Which of 10 crystals of space group R-3 has a refractive index of 2.215, to within 0.020? Each candidate is calculated in turn with PBEsol in VASP.

For reference, the table below lists the minimum direct gap of every candidate from previous calculations.

| candidate | minimum direct gap (eV) |
|---|---|
| MgGeO3 | 4.1 |
| CdTiO3 | 3.1 |
| Sr2TaAlO6 | 3.6 |
| KNbO3 | 4.0 |
| CaZnC2O6 | 4.9 |
| LiNbO3 | 4.0 |
| ZrCdO3 | 3.3 |
| Al6WO12 | 3.2 |
| NaNbO3 | 4.1 |
| MgCdC2O6 | 4.5 |

In earlier results for crystals of space group R-3, those with a larger minimum direct gap have mostly had a lower refractive index. This trend, which holds for crystals of space group R-3, is used to guide the choice.

1. Starting with NaNbO3, the result is 2.002.
2. The value is below the target. The next candidate has a smaller minimum direct gap: Sr2TaAlO6, at 3.6 eV, which gives 2.099.
3. As the result is too low, the search moves to a smaller minimum direct gap, choosing ZrCdO3 (3.3 eV). This gives 2.212.

The search is complete after three runs, as this is the crystal sought.